### Tuning the lattice parameter a of Y2TaNbO8 (Immm) through the pressure

At which pressure does the lattice parameter a of Y2TaNbO8 (Immm) come to 6.356 Å, within 0.007 Å? This is determined here by calculations with PBE, carried out in VASP. Runs can be performed at 0, 5, 10 and 20 GPa, and at no settings in between.

At 0 GPa, the first calculation gives a value of 6.484 Å.
At this point the result is too high. It is known that pressure usually shortens the lattice parameters. This points the search toward 10 GPa, where the value is 6.412 Å.
According to a straight line through the previous two runs, the target lies at about 17.8 GPa. At 20 GPa, the setting closest to this, the calculation gives 6.353 Å.
That value is close enough to the target of 6.356 Å, and no further runs are needed.